## Locating a wanted Young's modulus among crystals that contain bismuth

The task is to find, among 10 crystals that contain bismuth, a crystal whose Young's modulus lies within 3.0 GPa of 57.3 GPa. Candidates are calculated one after the other with PBE in SIESTA 5.4.2. The table below collects the formation energy of the candidates, as found in earlier calculations.

| candidate | structure | formation energy (eV/atom) |
|---|---|---|
| CuBiO3 | R-3c | -0.64 |
| Sr2MgBiO6 | Fm-3m | -1.96 |
| SrMg2Bi2 | P-3m1 | -0.62 |
| SnPbBi2O6 | R-3 | -1.22 |
| Sc2BiBrO4 | P4/mmm | -2.47 |
| AuBi2 | fluorite | 0.00 |
| LiBiO3 | R-3 | -1.09 |
| InBi | zinc blende | -0.01 |
| Sr6BiSbN2 | Fm-3m | -1.10 |
| GaBi3Br3 | Pm-3m | -0.29 |

Since earlier results for crystals that contain bismuth show that those with a higher formation energy mostly have a lower Young's modulus, the formation energy of each candidate offered a guide to where its Young's modulus would lie.

The first result is that of AuBi2: 25.1 GPa. This is below the target, and CuBiO3 is chosen next for its lower formation energy of -0.64 eV/atom. It yields 108.4 GPa. According to a straight line through the last two results, a formation energy of about -0.25 eV/atom should meet the target. The closest of the remaining crystals is GaBi3Br3, with -0.29 eV/atom, which gives 24.4 GPa. The last two results, joined by a straight line, point to a formation energy of about -0.43 eV/atom. Running SrMg2Bi2 (-0.62 eV/atom), the nearest remaining, gives 57.6 GPa. The crystal therefore meets the condition, and no further candidates need to be checked.